Aim: among 13 crystals with the rock-salt structure, find one with a lattice parameter a of 3.4379 Å (tolerance 0.0900 Å). Each candidate is calculated in turn with HSE06, using VASP 6.6.1.

The table gives the mean atomic mass of every candidate, already known before the search.

| candidate | mean atomic mass (u) |
|---|---|
| HfC | 95.25 |
| BaS | 84.70 |
| GaAs | 72.32 |
| KCl | 37.27 |
| SnSe | 98.84 |
| InP | 72.90 |
| InTe | 121.21 |
| BN | 12.41 |
| AlN | 20.49 |
| CdSe | 95.69 |
| InPd | 110.62 |
| ZrN | 52.62 |
| SnS | 75.38 |

Past results for crystals with the rock-salt structure: where the mean atomic mass is higher, the lattice parameter a is mostly larger too. Choosing candidates on that basis. For KCl, taken first, the calculated lattice parameter a is 6.3525 Å. Going to a lower mean atomic mass because the value is too high: BN, mean atomic mass 12.41 u, result 3.4688 Å. This is the crystal sought (target 3.4379 Å). Search stopped after two runs.